## Selecting from crystals of four elements by density

The question here is which of 11 crystals of four elements has a density of 4.1 g/cm³, within 0.2 g/cm³. The density is calculated for one candidate at a time with optB88-vdW in CP2K 2026.2.

The mean atomic mass of every candidate is already known and is listed in the table below.

```
candidate	structure	mean atomic mass (u)
TaV2ReS8	P2/m	60.5
Na2GaInS4	I-4	44.8
CsGeI2Br	Pmmm	107.8
TaPtTe2Se2	P2/m	131.5
AlGaSbAs	Pmm2	73.3
WMo3Te7S	Pm	116.4
Li2Zn2AsP	P-4m2	41.8
TlCd2AgSe4	I-42m	106.6
LiCuBrCl	P3m1	46.5
Cd3Br3ClF2	Fmm2	72.3
AlInSbAs	P3m1	84.6
```

In earlier results for crystals of four elements, crystals whose mean atomic mass is higher mostly have a density that is higher, which serves as a guide for the selection.

The search starts with CsGeI2Br, and the calculation gives 4.5 g/cm³. This is too high, so the next candidate should have a lower mean atomic mass. The choice is TlCd2AgSe4, whose mean atomic mass is 106.6 u, and it gives 5.8 g/cm³. Here the rule of thumb fails: TlCd2AgSe4 moves the result away from the target, showing that the mean atomic mass alone does not determine it. The workflow continues with another candidate. Since the result lies above the target, a crystal with a lower mean atomic mass is taken next: AlGaSbAs, at 73.3 u, which gives 4.5 g/cm³. A straight line through the last two results puts the target at a mean atomic mass of about 63.1 u. Of the remaining candidates, TaV2ReS8 comes closest with 60.5 u, and it gives 5.4 g/cm³. For TaV2ReS8 the value moved away from the target, which the rule of thumb did not predict. The mean atomic mass therefore does not decide the outcome alone, and the search continues. With the last result too high, Li2Zn2AsP is chosen next for its lower mean atomic mass of 41.8 u. Its calculation gives 4.1 g/cm³. The result matches the target of 4.1 g/cm³ within the tolerance, so the search stops with this crystal.